Our task is to find the strain along [0001] under uniaxial stress at which LiTaNbAgO6 (R3) has a uniaxial stress of 1.6 GPa, within 0.3 GPa. Calculations with PBE, run in VASP, will answer it. We can carry out runs at -2, -1, +1 and +2 % and at no other settings.

Our first calculation is made at +2 %. It gives 3.2 GPa.

So far the value is too high. Physics gives a clear hint here: more stretching needs more tensile stress. Following that hint, we move to +1 % and obtain 1.6 GPa.

This result lies within the tolerance, which completes the search.